## Search over strain along [001] under uniaxial stress for a set minimum direct gap in SiGeO4 (Cmmm)

The aim is to find the strain along [001] under uniaxial stress at which the minimum direct gap of SiGeO4 (Cmmm) reaches 5.39 eV, to within 0.03 eV. Calculations with G0W0@PBE in VASP are used for this. The crystal structures had been relaxed beforehand with PBEsol. The choice of setting is confined to -2, -1, 0, +1 and +2 %.

The search starts at +2 %, which gives 5.11 eV.

The search began at one end of the range, where the value came out too low. Moving to the only side left, +1 % gives 5.24 eV.

Drawing a straight line through the last two results gives about -0.2 %, so the next run is at 0 %, the nearest setting. It gives 5.37 eV.

This is within the tolerance, so the search ends.